## Tuning the density of MnGaRu2 (Heusler) through the biaxial strain in the (10-10) plane

Using the unnamed code with HSE06, runs at several settings were made to find the biaxial strain in the (10-10) plane at which the density of MnGaRu2 (Heusler) is 10.4 g/cm³, within 0.1 g/cm³. Only the settings -1.5, -0.75, 0, +0.75 and +1.5 % were available for the runs.

Starting at +1.5 %, the calculation returns 9.9 g/cm³.

It is known that stretching a crystal usually lowers its density. As the current value was too low, this pointed towards 0 %, and that run returned 10.1 g/cm³.

A linear estimate from the last two runs puts the target near −2.25 %, so I chose the nearest available setting, −1.5 %, where the result is 10.4 g/cm³.

That is within the tolerance, so this run concluded the search.